Required biaxial strain in the (001) plane for a given density of RuO2 (rutile)

This memo records a search for the biaxial strain in the (001) plane at which RuO2 (rutile) reaches a density of 7.30 g/cm³, give or take 0.01 g/cm³. All runs use r2SCAN in the unnamed code. Only the following settings can be run: -2.25, -1.5, -0.75 and 0 %.

My first setting was 0 %, which gives 7.09 g/cm³. Status: the value is too low. From physics, stretching a crystal usually lowers its density. I therefore ran -1.5 % next, which returned 7.23 g/cm³. The straight line through the last two results meets the target at about -2.25 %. At -2.25 %, the closest setting, the result is 7.30 g/cm³. This is close enough to the target of 7.30 g/cm³, and the search ends after three runs.